## ZnCd2S3 (Imm2): pressure needed for a given lattice parameter a

At which pressure does ZnCd2S3 (Imm2) have a lattice parameter a of 4.038 Å? Tolerance 0.007 Å. Runs use PBE in VASP. We can compute at 0, 1.5, 3 and 6 GPa and at no other settings.

Initial setting 6 GPa. Got 3.930 Å. Value too low at this point. Pressure usually shortens the lattice parameters, so we try 1.5 GPa next. The run gives 4.022 Å. Good direction. Not enough. Tried 0 GPa: 4.057 Å. There is no setting that works. 0 GPa gives a result on one side of 4.038 Å, 1.5 GPa on the other. Both are outside the tolerance. We keep 1.5 GPa, with 4.022 Å, as the closest. Between the two, a straight line reaches the target at about 0.8 GPa.